Which of 11 crystals that contain silver has an elastic constant C33 of 41.31 GPa, within 5.00 GPa? The elastic constant C33 is calculated with PET-OMAD-S in UPET, one candidate at a time.

For every candidate, the formation energy is already available from previous calculations and is listed below.

```
candidate	structure	formation energy (eV/atom)
InAgS2	I-42d	-0.4305
LaAgSb2	P4/nmm	-0.7427
Cu3AgRu4	R-3m	0.3930
GaAg2BS4	I-4	-0.4111
La2ZnAgSb4	P-4m2	-0.7083
Cs2AgBiI6	P4/mmm	-0.9506
Al2CuAg	P-6m2	-0.0962
KYAg10	P6/mmm	-0.0206
AgBiTe2	R-3m	-0.1394
CsAg4Se3	P4/mmm	-0.3012
LaAgPb5	P4/mmm	-0.1448
```

The formation energy serves as a guide here, since earlier results for crystals that contain silver show that a higher formation energy mostly comes with a higher elastic constant C33. We start with LaAgPb5 and obtain 57.39 GPa. The result is above the target. We move to a lower formation energy and take CsAg4Se3 (-0.3012 eV/atom), which gives 40.16 GPa. This crystal matches the target value 41.31 GPa, so the search stops after two runs.